### A target maximum zone-centre phonon frequency without LO shift among crystals of space group P4/nmm that contain oxygen

Calculations with LDA in CP2K 2026.2 are used to find which of 11 crystals of space group P4/nmm that contain oxygen has a maximum zone-centre phonon frequency without LO shift of 431.6 cm⁻¹. Candidates are taken one by one, and a deviation of up to 5.0 cm⁻¹ is accepted.

The mean atomic mass of every candidate is known beforehand:

| candidate | mean atomic mass (u) |
|---|---|
| PbO | 112 |
| CuBiSeO | 92 |
| ZnSnO2 | 54 |
| Sb2Se2O | 83 |
| CuSnO2 | 54 |
| As2Se2O | 65 |
| SnO | 67 |
| P2Se2O | 47 |
| GeO | 44 |
| PbSO | 85 |
| GeSnO2 | 56 |

Earlier results for crystals of space group P4/nmm that contain oxygen show that those with a higher mean atomic mass mostly have a lower maximum zone-centre phonon frequency without LO shift. This guides the choice of the next candidate. The first calculation, for ZnSnO2, gives 555.1 cm⁻¹. Too high. The search moves to a higher mean atomic mass and takes CuBiSeO (92 u). Its result is 430.6 cm⁻¹. That matches the target of 431.6 cm⁻¹, so this is the crystal sought. The search stops here.